Among 11 crystals of four elements, a crystal with a minimum direct gap of 2.64 eV (tolerance 0.10 eV) was sought. Each candidate was calculated in turn with rev-vdW-DF2 in CP2K 2026.2. The structures were not relaxed in these runs. They had been relaxed earlier with r2SCAN. Known values of the mean atomic mass for the candidates are tabulated below.

```
candidate,structure,mean atomic mass (u)
YScGa4N6,Cm,41.4
Ba2SrHf3O9,P4/mmm,69.4
YScIn4N6,Cm,56.4
Ba2ScNbO6,P4/mmm,50.9
Ba2ZrTiO6,P4/mmm,51.0
Ba2ZrPbO6,I4/m,66.9
ZnSiPbSe4,I-4,88.1
Zr2SiGeO8,I-4m2,34.3
YScAl4N6,Cm,27.2
ZrTiSn2O6,Pmm2,47.3
CsYHgSe3,Cmcm,109.9
```

The choice was guided by earlier results for crystals of four elements, among which a higher mean atomic mass mostly went with a smaller minimum direct gap.

A first calculation for Ba2ZrPbO6 returned 2.29 eV. To bring the value up, a lower mean atomic mass was needed. Ba2ZrTiO6, at 51.0 u, was calculated and returned 2.32 eV. The value was below the target. ZrTiSn2O6 followed, with a lower mean atomic mass of 47.3 u, and yielded 1.55 eV. For ZrTiSn2O6, the value went the wrong way despite the mean atomic mass. Other factors evidently played a part, and the search went on. With the result too low, the search moved to a lower mean atomic mass: YScAl4N6 (27.2 u), which gave 2.68 eV. The requirement was met, and no further crystals were examined.